Picking one of the crystals that contain bismuth by its band gap

Which of these 13 crystals that contain bismuth has a band gap of 1.20 eV, within 0.08 eV? To answer that, the candidates were calculated one at a time with MS2 in GPAW 26.7.0. Before these calculations, the structures were relaxed with PBEsol, which is a different method from the one used for the values here.

The table below gives the mean atomic mass of each candidate, which was known in advance.

| candidate | mean atomic mass (u) |
|---|---|
| Rb3Bi (Fm-3m) | 116.3 |
| AlB2BiO6 (C2) | 35.4 |
| ScBi (rock salt) | 127.0 |
| Zr2GaBiTe2 (P-4m2) | 119.4 |
| Cu3Sn2Bi3 (Pmm2) | 131.9 |
| NaBiTeSe (P3m1) | 109.6 |
| BiH3 (ReO3 type) | 53.0 |
| K3Bi (Fm-3m) | 81.6 |
| AlBiO3 (P4mm) | 56.8 |
| K2BiSbS4 (C2/m) | 67.1 |
| Na3Bi (Fm-3m) | 69.5 |
| SrBi2O6 (P-31m) | 66.8 |
| AlBBiAs (R3m) | 80.4 |

The choice is guided by earlier results for crystals that contain bismuth: in those, a higher mean atomic mass mostly came with a smaller band gap.

The first candidate is Cu3Sn2Bi3, and its band gap comes out at 0.00 eV. The result is below the target. I therefore moved to a crystal with a lower mean atomic mass, namely Rb3Bi (116.3 u), which gives 0.45 eV. From a linear estimate based on the last two results, a mean atomic mass of about 90.3 u is needed. Among the remaining crystals K3Bi, at 81.6 u, is nearest to that. It gives 0.54 eV. The value is too low. Going to a lower mean atomic mass leads to SrBi2O6 at 66.8 u, which gives 1.69 eV. Drawing a straight line through the last two points, the target should lie near a mean atomic mass of 73.1 u. The closest remaining candidate is Na3Bi at 69.5 u, which gives 0.00 eV. Since the value falls short, the next candidate is K2BiSbS4, whose mean atomic mass of 67.1 u is lower. The result is 1.19 eV. That is close enough to 1.20 eV, so the search stops with this crystal.